### Which of the crystals of space group P4/nmm has the wanted effective hole mass

One at a time, 13 crystals of space group P4/nmm are calculated with PBE in Quantum ESPRESSO 7.5 until one has an effective hole mass of 1.56 mₑ, within 0.05 mₑ.

Each candidate has a known minimum direct gap from earlier calculations. They are as follows.

```
candidate  minimum direct gap (eV)
PbClF                         3.45
Ag2HBr                        1.25
LiBeBi                        0.47
KMgSb                         1.28
LaCuSO                        1.69
YInN2                         0.82
BaZnNF                        1.56
ZrSO                          0.80
LaBeSbO                       0.54
ScInN2                        0.65
LaZnPO                        0.64
BaClF                         5.47
BaZnPF                        0.44
```

Earlier results for crystals of space group P4/nmm show that those with a larger minimum direct gap mostly have a larger effective hole mass. This guides the choice here, though the rule is drawn from crystals of space group P4/nmm only. The first candidate is KMgSb, with an effective hole mass of 0.54 mₑ. That is too low, so next comes a crystal with a larger minimum direct gap: BaClF, at 5.47 eV. It gives 1.71 mₑ. Too high. The next candidate should have a smaller minimum direct gap, so PbClF (3.45 eV) is tried. It gives 1.57 mₑ. The crystal matches the target of 1.56 mₑ, so no further crystals need checking.